**Finding the pressure that gives Mg2Zn5O7 (R3m) a target mean nearest-neighbour distance**

Problem: find the pressure for which the mean nearest-neighbour distance of Mg2Zn5O7 (R3m) is 1.955 Å, within 0.003 Å. Method: calculations with PBEsol, carried out in Quantum ESPRESSO 7.5. We are restricted to runs at 0, 4, 8, 12 and 16 GPa.

We start at 0 GPa. The result is 1.970 Å.

It is known that pressure usually brings the atoms closer together. Since the value so far is too high, this points the search toward 8 GPa, and that setting gives 1.937 Å.

From a straight line through the two latest points, the target should be near 3.6 GPa. At 4 GPa, the nearest possible setting, we get 1.953 Å.

This is within the tolerance of the target, so the search ends here.